Task: find the biaxial strain in the (001) plane at which the mean nearest-neighbour distance of Ba2HfTiO6 (P4/mmm) reaches 2.202 Å, within 0.001 Å. Calculations with PBE in VASP 6.6.1 answer this. Permitted settings for the runs are 0, +0.75, +1.5 and +2.25 %. Intermediate values are not available.

Starting at 0 % gives 2.196 Å.

Stretching a crystal usually moves its atoms apart. As the value is too low, +0.75 % is the next setting to try. It gives 2.202 Å. With this result inside the tolerance, the search ends. It took two runs.